Using PBEsol in GPAW with local orbitals, we calculate the band gap of LiZnPS4 (I-4) at several values of the pressure until it reaches 2.498 eV, within 0.010 eV. Calculations are available only at 0, 1.5, 3 and 4.5 GPa, so the answer has to be chosen from among these settings.

At 4.5 GPa, the first run gives a value of 2.428 eV.

We started at one end of the available settings, and the value there is too low. Only the settings on the opposite side can help, so the next run uses 3 GPa and yields 2.503 eV.

The result agrees with 2.498 eV to within the tolerance, and no further runs are needed.

Interpolating between the runs, we estimate that a value of exactly 2.498 eV would lie at about 3.10 GPa.